Which of 12 crystals that contain nitrogen has a minimum direct gap of 1.139 eV, within 0.100 eV? The minimum direct gap is calculated with LDA in FLEUR MaX-R8.1, one candidate at a time. Prior to these calculations, all structures were relaxed using PBE. The candidates are listed below together with their known mean atomic mass.

| candidate | structure | mean atomic mass (u) |
|---|---|---|
| Sc2GaN3 | Immm | 34 |
| Sc3In2N5 | C2/m | 43 |
| YAl3N4 | P3m1 | 28 |
| Y3Sc2GaN6 | P3m1 | 43 |
| La4N3F3 | P2/m | 65 |
| Sc3AlIn2N6 | C2/m | 40 |
| BN | zinc blende | 12 |
| ZnSiN2 | R3m | 30 |
| MgSiN2 | I-42d | 20 |
| Al2GaInN4 | P3m1 | 37 |
| TaNb3N4 | Pmm2 | 64 |
| AlBPN | P3m1 | 21 |

For crystals that contain nitrogen, a smaller minimum direct gap has mostly been found together with a higher mean atomic mass in earlier results, and candidates are chosen on this basis. The first candidate is Sc2GaN3, and its minimum direct gap comes out as 1.618 eV. As the value lies above the target, Al2GaInN4 is selected, having a higher mean atomic mass of 37 u. It gives 1.186 eV. The target, 1.139 eV, is met by this crystal, which is therefore the one sought.